### Dependence of the lattice parameter c of ZrCo2Si2 (I4/mmm) on pressure

For ZrCo2Si2 (I4/mmm), the pressure was sought at which the lattice parameter c equalled 9.4551 Å to within 0.0100 Å. The lattice parameter c was calculated with PET-OMAD-S using UPET. Runs were possible only at the following settings: 0, 5, 10, 15 and 20 GPa.

At 20 GPa, the initial calculation yielded 9.3310 Å. The current value was too low, and because pressure usually shortens the lattice parameters, the search turned to the side this implied. At 15 GPa the result was 9.3881 Å. A straight line through the last two results reached the target at about 9.1 GPa. The nearest available setting was 10 GPa, which gave 9.4498 Å. As this was within the tolerance, the search stopped at that point.

The runs described above are listed below in the order in which they were made.

\begin{tabular}{lr}
\hline
pressure (GPa) & c (Å) \\
\hline
20 & 9.3310 \\
15 & 9.3881 \\
10 & 9.4498 \\
\hline
\end{tabular}